# Searching crystals of space group F-43m for a chosen elastic constant C11

Among 10 crystals of space group F-43m, we calculate the elastic constant C11 of one candidate at a time with PBE in Quantum ESPRESSO 7.5, looking for one within 10.00 GPa of 172.99 GPa. The table below collects the volume per atom of each candidate, taken from earlier calculations.

| candidate | volume per atom (Å³) |
|---|---|
| GeSnO4 | 25.200 |
| Be5Pd | 8.929 |
| ZrSiO4 | 23.745 |
| CsRbSnCl6 | 32.882 |
| CsRbSnBr6 | 38.235 |
| CsRbSnI6 | 47.466 |
| Mg4SiSnO8 | 10.740 |
| SiGeO4 | 19.245 |
| Be5Pt | 8.872 |
| Cd4SiSnO8 | 13.286 |

Earlier results for crystals of space group F-43m offer a useful guide: those with a larger volume per atom mostly have a lower elastic constant C11.

Our first calculation, for ZrSiO4, gives 120.68 GPa. Since the value falls short, we look for a smaller volume per atom and choose SiGeO4, with 19.245 Å³. Its result is 155.43 GPa. The linear estimate from the last two results is a volume per atom of about 16.971 Å³. That makes Cd4SiSnO8, with 13.286 Å³, the nearest remaining match, and it gives 176.49 GPa. That settles it: this crystal is the one we were after.